Calculations with PBE, performed in SIESTA, are used to locate the biaxial strain in the (0001) plane at which ScAlO3 (R3c) has a minimum direct gap of 4.713 eV, within 0.010 eV. Within this study, a crystal can be computed at 0, +1, +2 and +3 % only.

An initial run is made at 0 %, and it gives 4.739 eV. Since the first run already used an extreme setting and its result came out too high, there was no choice about the direction of the next step. That step was +2 %, with a result of 4.590 eV.

The results at 0 % and +2 % bracket the target. A run at +1 %, which lies between them, yields 4.675 eV. This search finds no suitable setting. The results for the neighbouring settings 0 % and +1 % enclose 4.713 eV, though neither comes within the tolerance. The nearer result belongs to 0 %, at 4.739 eV, and a linear interpolation between the pair meets the target at about +0.4 %.